Which of the 10 crystals of space group R3 reaches a band gap of 3.15 eV, within 0.10 eV? We answer this by calculating candidates one at a time with PBEsol in FLEUR MaX-R8.1. The crystal structures were relaxed beforehand with r2SCAN, a different method from the one used for these values.

The candidates and their known mean atomic mass are listed in the table.

| candidate | mean atomic mass (u) |
|---|---|
| Li2HfTeO6 | 41.6 |
| Si7Sn | 39.4 |
| Co3PdSi4 | 49.4 |
| Ag3SI | 96.5 |
| Al3Pd4Ge | 72.4 |
| Li2ZrTeO6 | 32.9 |
| Al3In3WO12 | 42.2 |
| YIn3O6 | 52.9 |
| MgTi2ZnO6 | 28.1 |
| Co3IrSi4 | 60.2 |

Among crystals of space group R3, a higher mean atomic mass has mostly gone together with a smaller band gap in earlier results. That trend helps decide which candidate to try next.

1. A first run for Al3In3WO12 yields 2.79 eV.
2. Since the value is too low, we picked Si7Sn, which has a lower mean atomic mass of 39.4 u. The result is 0.00 eV.
3. The result for Si7Sn moved away from the target, against the rule of thumb, so the mean atomic mass is not all that counts. Since the value is too low, we picked MgTi2ZnO6, which has a lower mean atomic mass of 28.1 u. The result is 3.23 eV.

This crystal meets the target within the tolerance, so no further candidates were needed after three runs.